At which biaxial strain in the (001) plane does the in-plane stress of VCr3B3C (Amm2) come to −5.642 GPa, within 1.000 GPa? This was determined from PBEsol calculations in GPAW 26.7.0. The available settings are limited to -1.6, -0.8, +0.8 and +1.6 %.

The first run, at +0.8 %, gives 5.051 GPa. The value so far is too high. Since more stretching needs more tensile stress, the next run uses −0.8 %, which gives −5.311 GPa. With −5.311 GPa at −0.8 %, the target of −5.642 GPa is met. In total, two runs were needed.